## Adjusting the biaxial strain in the (11-20) plane to obtain a chosen band gap for LiO (P6_3/mmc)

In this section I look for the biaxial strain in the (11-20) plane that brings the band gap of LiO (P6_3/mmc) to 2.76 eV, within 0.01 eV, with calculations done in the unnamed plane-wave code at the r2SCAN level. Only the settings -1, 0, +1 and +2 % were available for the runs.

The search begins at +2 %, where the result is 2.70 eV. A value below the target was obtained in the first run, which used a setting at one end of the range. The search is therefore continued on the one remaining side, with 0 %. The result is 2.83 eV. Drawing a straight line through the last two results, the target would be reached at about +1.1 %. The closest setting available is +1 %, and it gives 2.77 eV. This is close enough to the target of 2.76 eV, so the search ended after three runs.